Selecting from crystals of space group I4/mmm that contain aluminium by Fermi velocity

The task: find one of 11 crystals of space group I4/mmm that contain aluminium whose Fermi velocity is 15.0 ×10⁵ m/s, within 0.4 ×10⁵ m/s. We calculate candidates one by one with LDA in VASP.

The table below shows the volume per atom for each candidate, taken from earlier calculations.

```
candidate	volume per atom (Å³)
AlSn2	22.870
AlCuPd2	13.086
AlAg2	15.525
VAl3	14.090
Cr2Al	11.885
TiAl3	15.210
AlNi2	10.911
AlCuPt2	13.390
Al3W	14.639
Al3Mo	14.576
Al	16.442
```

For crystals of space group I4/mmm that contain aluminium, earlier results link the two properties: when the volume per atom is larger, the Fermi velocity is mostly higher. We choose candidates with this in mind. The first candidate is AlAg2. Its Fermi velocity comes out as 12.1 ×10⁵ m/s. This is too low. So we pick a crystal with a larger volume per atom: Al, with 16.442 Å³. It gives 15.0 ×10⁵ m/s. That matches the target of 15.0 ×10⁵ m/s, and we stop here after two runs.